Cd6Te5Se (P31m): band gap against biaxial strain in the (0001) plane

Exercise: at which biaxial strain in the (0001) plane does the band gap of Cd6Te5Se (P31m) reach 1.188 eV, within 0.007 eV? We answer this with HSE06@PBE calculations in GPAW. All structures had been relaxed with PBE before these calculations were made. Consider only 0, +0.8, +1.6 and +2.4 %, since runs at any other setting are not possible here.

A first calculation at 0 % gives 1.213 eV. At the outermost setting the value is too high. The remaining candidates all lie on one side, and the next is +0.8 %. This run gives 1.208 eV. We proceed further, to +1.6 %, because the previous step fell short. It gives 1.175 eV. The settings +0.8 % and +1.6 % are neighbours, and the target 1.188 eV lies between their results, but neither result is within the tolerance. The closer of the two is +1.6 %, with 1.175 eV. Linear interpolation between the two results reaches the target at about +1.28 %.